We determine the pressure at which the lattice parameter c of Sr2ZrRuO6 (P4/mmm) reaches 8.04 Å to within 0.01 Å, using PBE calculations in VASP. The search is restricted to the discrete settings 0, 2, 4 and 8 GPa.

An initial run at 0 GPa yields 8.13 Å. The present value is too high. Because pressure usually shortens the lattice parameters, the appropriate next setting is 2 GPa, and this yields 8.10 Å.

The last step moved in the right direction but not far enough, so the next run is at 4 GPa, further along. It gives 8.07 Å. The last step went the right way but stopped short of the target, so 8 GPa is tried next, returning 8.03 Å. The result agrees with 8.04 Å to within the tolerance, so the search ends here, after four runs in total.